Calculations with LDA, run in CP2K, are used here to find which of 9 crystals of space group Imm2 that contain germanium has a minimum direct gap of 0.98 eV, within a tolerance of 0.03 eV, testing one candidate at a time. The starting point is the mean nearest-neighbour distance of each candidate, which earlier calculations have already supplied:

```
candidate    mean nearest-neighbour distance (Å)
Si2Ge3Sn                                    2.40
SiGe2                                       2.38
Sc2GeTe2Se2                                 2.66
Si3Ge5Sn2                                   2.42
Si3Ge2                                      2.36
Si3Ge2Sn                                    2.41
Ge2N2O                                      1.76
SiGe5                                       2.39
Si7Ge3                                      2.35
```

In earlier results for crystals of space group Imm2 that contain germanium, the mean nearest-neighbour distance and the minimum direct gap have mostly moved in opposite directions, so that a larger mean nearest-neighbour distance meant a smaller minimum direct gap. The search follows this trend.

1. For Ge2N2O, tried first, the minimum direct gap is 3.62 eV.
2. This is too high, so the next candidate should have a larger mean nearest-neighbour distance: Si3Ge2, with 2.36 Å. It gives 0.36 eV.
3. Joining the last two results with a straight line points to a mean nearest-neighbour distance near 2.25 Å. The closest remaining candidate is Si7Ge3, at 2.35 Å, which yields 0.39 eV.

After three runs, the search comes up empty. The results point to a mean nearest-neighbour distance somewhere between 1.76 Å and 2.35 Å for the wanted crystal, but no remaining candidate has one there. The nearest was Si7Ge3, at 0.39 eV.